# Finding the strain along [1-100] under uniaxial stress at which SnS2 (CdI2 type) reaches a target minimum direct gap

Which strain along [1-100] under uniaxial stress gives SnS2 (CdI2 type) a minimum direct gap of 2.639 eV? We accept results within 0.010 eV. The calculations use ABINIT with G0W0@PBE. We did not relax the structures again. They had been relaxed with PBE+D3(BJ) before. The choice is limited to -1, -0.5, 0, +0.5 and +1 %. A run at a setting in between is not possible.

We begin with +1 % and obtain 2.474 eV.

The first run already sat at an end of the range and came out too low. So the search can only move in one direction. We try +0.5 % next. It gives 2.532 eV.

A linear estimate puts the target at about −0.42 %. We choose the nearest setting, −0.5 %. The run gives 2.644 eV.

The result lies within the tolerance of the target value. We stop.